Finding a crystal with the right formation energy among crystals that contain niobium

Among 9 crystals that contain niobium, which one has a formation energy of -0.70 eV/atom, within 0.06 eV/atom? We calculate the formation energy one candidate at a time with r2SCAN-L in VASP.

Here is the mean nearest-neighbour distance for each candidate, taken from earlier calculations:

```
candidate	structure	mean nearest-neighbour distance (Å)
NbWSi2C4	P3m1	1.940
Nb3AlCu2	P4/mmm	2.768
Li3NbO4	I-42m	1.900
TaNbGe	I4/mmm	2.679
NbInPt	half-Heusler	2.713
Zr3TiNb2N6	C2/m	2.198
TaNbCN	Pmm2	2.236
TiNb2Si2	P4/mbm	2.514
Nb2AlN	P6_3/mmc	2.358
```

For crystals that contain niobium, earlier results show that the mean nearest-neighbour distance and the formation energy mostly rise together, with a larger mean nearest-neighbour distance going along with a higher formation energy, and that guides the search.

The first candidate is NbInPt, with a formation energy of -0.46 eV/atom.

We're above the target, so we pick TaNbGe, whose mean nearest-neighbour distance of 2.679 Å is smaller. That gives -0.30 eV/atom.

That went the wrong way: TaNbGe takes us further from the target, which shows the mean nearest-neighbour distance alone doesn't decide it. We keep going. We're above the target, so we pick TiNb2Si2, whose mean nearest-neighbour distance of 2.514 Å is smaller. That gives -0.73 eV/atom.

So the search stops here, since this crystal is the one we were after, found after three runs.